The search looks among 16 single layers for one with a minimum direct gap of 2.395 eV, within 0.100 eV. Candidates are calculated one by one with r2SCAN+D3(BJ)-ATM in the unnamed code.

The table lists the mean nearest-neighbour distance of each candidate from earlier calculations.

```
candidate     mean nearest-neighbour distance (Å)
GaTeCl                                       2.33
Bi2Sb2Te3Se3                                 2.90
ZrHfS4                                       2.55
PtTeSe                                       2.59
GeSbTe3                                      2.65
Ti4BrN4Cl3                                   2.16
WMoSe4                                       2.53
CdMoTeO6                                     1.86
Sn2O3                                        2.07
Li3AlGa2S6                                   2.32
Sn2SeS3                                      2.59
ZrS3                                         2.34
Be2PI                                        2.18
MoTeS                                        2.52
HfTeSe                                       2.74
AlN                                          1.79
```

Earlier data on single layers show that the minimum direct gap is mostly smaller where the mean nearest-neighbour distance is larger. This holds for single layers and directs the search. The search starts with Bi2Sb2Te3Se3, which gives 1.374 eV. This is too low, so a crystal with a smaller mean nearest-neighbour distance is next: PtTeSe, at 2.59 Å. It gives 1.526 eV. The result falls short of the target. ZrS3, whose mean nearest-neighbour distance is smaller at 2.34 Å, follows and gives 1.543 eV. With the value too low, the next candidate is Sn2O3, with a smaller mean nearest-neighbour distance (2.07 Å). It yields 2.442 eV. The search ends with this crystal, which meets the target of 2.395 eV after four runs.